**Minimum direct gap of GeSnO3 (C2/m) as a function of biaxial strain in the (001) plane**

The biaxial strain in the (001) plane is sought at which the minimum direct gap of GeSnO3 (C2/m) comes to 2.40 eV, within 0.01 eV. The minimum direct gap is calculated with PBE0@PBE in GPAW 26.7.0. Before these calculations, the structures had been relaxed with r2SCAN+D3(BJ). Runs can be made only at -0.75, 0, +0.75 and +1.5 %.

Run 1 (0 %): 2.32 eV. Since the value is too low and one run cannot show the direction, the next run is at +0.75 %. It gives 2.38 eV. Not yet at the target, though moving toward it. Run at +1.5 %: 2.43 eV. No setting meets the target. The neighbouring settings +0.75 % and +1.5 % give results on either side of 2.40 eV, but neither lies within the tolerance. The closer is +0.75 %, with 2.38 eV. Linear interpolation between the two results reaches the target at about +1.05 %.